At which biaxial strain in the (010) plane does the density of TaAu3Te2S2 (Cmm2) reach 8.041 g/cm³, within 0.010 g/cm³? We answer this with calculations using MACE-MPA-0 in MACE. Runs are available at -2.4, -1.6, -0.8 and 0 % and at no other settings.

A first calculation at 0 % yields 7.964 g/cm³.
The value so far is too low. We know that stretching a crystal usually lowers its density, so the next setting to try is -0.8 %. It gives 8.044 g/cm³.
This result is close enough to the target, so the search stops after two runs.
Exactly 8.041 g/cm³ would come at roughly -0.770 %, as interpolation between the runs shows.